The question here is at which biaxial strain in its plane the minimum optical phonon frequency of HfTe2 (single layer) reaches 83.45 cm⁻¹, within 0.60 cm⁻¹. We answer it with PBE calculations in VASP. Calculations are possible at 0, +1, +2 and +3 %, and at no other settings.

Our first setting is 0 %, which gives 87.34 cm⁻¹. With the first run at the end of the range already too high, every remaining candidate lies on one side. The workflow picks +2 % and obtains 80.15 cm⁻¹.

A straight line through the last two runs reaches the target at about +1.1 %. The nearest available setting is +1 %, which gives 83.20 cm⁻¹. The result falls within the tolerance, which completes the search.